The aim is to find, among 9 crystals of space group Amm2 that contain sulfur, one with a volume per atom of 28.5 Å³, within 0.3 Å³. We calculate the volume per atom for one candidate at a time with HSE06 in VASP 6.6.1.

For each candidate, the mean atomic mass is already available:

```
candidate     mean atomic mass (u)
ZnCd3Se3S                    83.95
ZnCd3Te3S                   102.18
ZnCd3TeSe2S                  90.03
CdCu2SnSe2S2                 72.53
Mg2ScCuS4                    35.67
ZnHg3TeSe2S                 123.09
HfCd2Cu4SnS8                 64.54
Mg3ZnTeSe2S                  56.99
Mg4GaInAg2S8                 47.12
```

Among crystals of space group Amm2 that contain sulfur, a higher mean atomic mass has mostly gone with a larger volume per atom in earlier results, and the search uses that as a guide.

We start with Mg3ZnTeSe2S, which gives 26.2 Å³.

The result is below the target, so the next candidate should have a higher mean atomic mass. CdCu2SnSe2S2, with 72.53 u, comes out at 23.1 Å³.

With CdCu2SnSe2S2, the result moved away from the target instead of toward it. The mean atomic mass isn't all that counts, so we go on with the search. Since that is too low, we pick ZnHg3TeSe2S, whose mean atomic mass is higher at 123.09 u. Its result is 28.4 Å³.

So this is the crystal we were looking for.